Density among crystals that contain nickel

The target is a density of 10.17 g/cm³, within 0.20 g/cm³. The candidates are 12 crystals that contain nickel. They are calculated one after the other with PBEsol in the unnamed code. For guidance, here is the known mean atomic mass of each candidate:

```
candidate             mean atomic mass (u)
Fe4CoNi5 (P4/mmm)                    57.58
Fe4CoNiPt2 (Cm)                      91.40
NiCu2Pb (Heusler)                    98.25
Co3NiCu4 (Pm)                        61.21
Ni5Si3Ge2 (C2/m)                     52.30
BeNi (CsCl type)                     33.85
ScNi6C2S2 (Pm)                       44.11
Fe5Co2Ni2Pt (P4mm)                   70.96
Mg2NiH4 (Cmmm)                       15.90
Ni3RuSi4 (R3)                        48.69
FeNi3Pd2 (P4mm)                      74.13
Al6Ni3PtRu2 (P4/mmm)                 61.27
```

Earlier results for crystals that contain nickel show that a higher mean atomic mass mostly goes with a higher density. This guides the choice among these candidates. First comes Fe4CoNi5. The calculated density is 8.97 g/cm³. Below target. We move to a higher mean atomic mass and calculate Fe5Co2Ni2Pt, at 70.96 u. This gives 10.28 g/cm³. This crystal is the one we were looking for. The search ends after two runs.